Finding the right biaxial strain in the (0001) plane for a chosen Fermi velocity in CuAu2 (P-3m1)

At what biaxial strain in the (0001) plane does the Fermi velocity of CuAu2 (P-3m1) reach 11.986 ×10⁵ m/s, to within 0.001 ×10⁵ m/s? Calculations with r2SCAN+D4 in VASP answer the question. Before any of these values were calculated, the structures were relaxed using PBE. Only certain settings are open to the calculations here, namely -0.75, 0, +0.75 and +1.5 %.

Starting at 0 %, we obtain 12.044 ×10⁵ m/s. That is too high, and a single run does not show which way to go, so a second is made at -0.75 %. It gives 12.166 ×10⁵ m/s. The last change made matters worse, so we switch to the other side and run at +0.75 %. The result is 11.985 ×10⁵ m/s. This falls within the tolerance of the target, and the search ends after three runs. Between the runs, an interpolation puts exactly 11.986 ×10⁵ m/s at about +0.737 %.